Finding the number of layers that gives MoS2 (R3m) a chosen band gap

Which number of layers gives MoS2 (R3m) a band gap of 1.03 eV, within 0.03 eV? To find out, we calculate the band gap with r2SCAN+D3(BJ) in VASP at several settings. Only the settings 1, 2, 3 and 4 layers are open to calculation, and no values in between can be tried.

Starting at 3 layers, we find 1.09 eV. Too high, then. One point says nothing about direction, so we add a run at 4 layers and obtain 1.02 eV. That is close enough to the target of 1.03 eV, so we stop.